**Screening crystals that contain aluminium for a prescribed minimum optical phonon frequency**

A crystal with a minimum optical phonon frequency of 54.19 cm⁻¹ within 7.00 cm⁻¹ is sought among 16 crystals that contain aluminium. The calculations, performed one candidate at a time, employ PBEsol in VASP 6.6.1. For each candidate, the bulk modulus has been determined in earlier calculations. These values are collected below.

| candidate | structure | bulk modulus (GPa) |
|---|---|---|
| Al2GaBN4 | Pmm2 | 227.85 |
| Sc3AlO | Pm-3m | 110.51 |
| Al3Ga2As2P3 | Cm | 79.95 |
| Y2AlInN4 | P3m1 | 129.28 |
| Al3NiCu | P-3m1 | 128.34 |
| Al4Sb3As | R3m | 56.88 |
| Al3Ga3Sb5As | P3m1 | 54.82 |
| Sc2AlSi2 | Immm | 106.58 |
| Sc5AlN6 | P31m | 171.31 |
| YAl2GaN4 | Pm | 163.85 |
| LuAlP2 | P3m1 | 68.34 |
| Al3Ag | I4/mmm | 91.55 |
| Sc2AlGaN4 | R3m | 225.09 |
| Al2GaSb2P | P3m1 | 60.53 |
| Al3In2P5 | R3m | 77.76 |
| Al5Ni4Pt | P4/mmm | 178.70 |

As earlier results for crystals that contain aluminium show, candidates whose bulk modulus is higher usually have a minimum optical phonon frequency that is higher as well. The search is steered by this trend.

The initial candidate, Al5Ni4Pt, returns a minimum optical phonon frequency of 69.37 cm⁻¹.

The result being too high, the search proceeds to Sc5AlN6, whose bulk modulus of 171.31 GPa is lower. It returns 204.63 cm⁻¹.

Contrary to the rule of thumb, Sc5AlN6 moved the result away from the target. Evidently the bulk modulus does not account for everything, and the search goes on. With the result too high, Al4Sb3As is selected for its lower bulk modulus (56.88 GPa). Its calculated value is 41.49 cm⁻¹.

Drawing a straight line through the last two points, the target corresponds to a bulk modulus near 65.79 GPa. Of those left, LuAlP2 is closest at 68.34 GPa, and its result is 53.46 cm⁻¹.

With this result, the desired crystal has been found after four runs in total.